Task: find the number of layers at which HfSe2 (CdI2 type) has an electron affinity of 4.999 eV, give or take 0.005 eV. Each run uses r2SCAN+D3(BJ) in VASP. Calculations can be run at 1, 2, 3 and 4 layers, and at no other setting.

Run one, at 2 layers, returns 4.967 eV. This falls short of the target. One result alone does not show the direction, so the next run is at 4 layers. It returns 5.011 eV.

The runs at 2 layers and 4 layers lie on either side of the target. A run at 3 layers, in between, gives 4.996 eV. This meets the target of 4.999 eV. We stop here.